The aim is to find, among 13 crystals of space group Cmmm, one with a formation energy of -1.3390 eV/atom, within 0.0800 eV/atom. Candidates are calculated one by one with PBEsol in VASP. The mean nearest-neighbour distance of every candidate is known from earlier calculations:

| candidate | mean nearest-neighbour distance (Å) |
|---|---|
| Fe9NiSn2 | 2.5379 |
| HfV3N4 | 2.0721 |
| BaSrFe4P4 | 2.3890 |
| Ti4CN | 2.0739 |
| Al8CuIr2Ru | 2.5222 |
| CaZn4Cu | 2.6195 |
| ZrInCdNi2 | 2.5737 |
| WMo3O8 | 1.9693 |
| MnMo | 2.5484 |
| Ti3NbCo12 | 2.4835 |
| La2LuTaO7 | 2.1391 |
| Sc4AlGaN6 | 2.1223 |
| Mg5ZnS6 | 2.5584 |

Within crystals of space group Cmmm, earlier results indicate that the formation energy is mostly higher where the mean nearest-neighbour distance is larger. This guides which candidate comes next. Candidate one is Ti4CN, at -1.1013 eV/atom. This is too high, so the next candidate has a smaller mean nearest-neighbour distance: WMo3O8, at 1.9693 Å. It gives -2.0284 eV/atom. A straight line through the last two results puts the target at a mean nearest-neighbour distance of about 2.0471 Å. Of the remaining candidates, HfV3N4 comes nearest, at 2.0721 Å, and gives -1.3469 eV/atom. The search ends here. This crystal meets the target of -1.3390 eV/atom.